Take MgZnIn4O8 (F-43m). We change its pressure until the band gap is 3.207 eV, within 0.020 eV. The calculations are HSE06@PBE, done in GPAW. Before these calculations, the crystal structures had been relaxed. The method for that was PBE. Nothing between the listed points is computed. The available settings are 0, 3, 6 and 9 GPa.

Start with 3 GPa. The value comes out at 3.084 eV.

The result is too low. We need a second point to see the trend. At 9 GPa we get 3.297 eV.

The last two runs define a straight line. That line reaches the target around 6.5 GPa. So we go to 6 GPa, which gives 3.194 eV.

This is close enough to 3.207 eV. We are done, after three runs.